We determine the strain along [0001] under uniaxial stress for which the volume per atom of SiC (R3m) comes to 10.64 Å³, within 0.02 Å³, by a sequence of calculations with PET-MAD-S 1.6+D3(BJ) in UPET. At settings other than 0, +1.5, +3 and +4.5 %, no runs could be done.

At 0 %, the first calculation yields 10.24 Å³. It is known that stretching a crystal usually gives it more volume. With the current value too low, the search therefore moves to +1.5 %, where the result is 10.36 Å³. By a linear estimate based on the last two runs, the target lies at about +5.0 %. The next run is therefore at +4.5 %, with the result 10.63 Å³. This result is close enough to the target of 10.64 Å³, so the search stops here, after three runs in total.